The band gap of AlIn3Sb2As2 (C2) is calculated at several values of biaxial strain in the (100) plane with mBJ in VASP 6.6.1, until it reaches 0.86 eV to within 0.01 eV. Structural relaxation was carried out separately, with r2SCAN, before these values were calculated. Runs can be carried out at -1.6, -0.8, 0, +0.8 and +1.6 %, and nowhere in between.

A first run at 0 % yields 0.78 eV.

This lies below the target. To establish the direction, a second run is carried out at -0.8 %, which gives 0.84 eV.

The last step went the right way but not far enough, so the next run is at -1.6 %. It gives 0.87 eV.

This meets the target within the tolerance, so the search is complete after three runs.

An interpolation between the runs puts the point of exactly 0.86 eV at roughly -1.333 %.

Below is the full set of runs, listed in the order performed.

```
strain (%),band gap (eV)
0,0.78
-0.8,0.84
-1.6,0.87
```